The volume per atom of Li2HfF6 (P-31m) as a function of pressure

The goal is a volume per atom of 10.068 Å³ for Li2HfF6 (P-31m), within 0.050 Å³. We vary the pressure and calculate with r2SCAN in the unnamed plane-wave code. Calculations are available only at 0, 3, 6 and 9 GPa.

The search begins at 0 GPa, with a result of 10.859 Å³.

So far the value is too high. The next setting is 6 GPa, chosen because pressure lowers the volume per atom. It gives 10.087 Å³.

The tolerance is met, and the search ends here.